For TaSnTe4 (single layer), the question is which biaxial strain in its plane yields a maximum zone-centre phonon frequency without LO shift of 174.86 cm⁻¹, within 0.60 cm⁻¹. The answer is sought through PET-OMAD-S calculations performed with UPET. The runs were restricted to 0, +1, +2 and +3 %, and no other settings can be evaluated.

A first calculation is made at 0 %, with the result 182.80 cm⁻¹. An extreme setting was used for the first run, and the resulting value exceeded the target. The remaining settings all lie on one side of it. Of these, +1 % came next and gave 178.54 cm⁻¹.

From the last two runs, a linear estimate puts the target at approximately +1.9 %. The nearest setting that can be used is +2 %, which gives 175.23 cm⁻¹. This meets the target within the tolerance. The search concludes after three runs.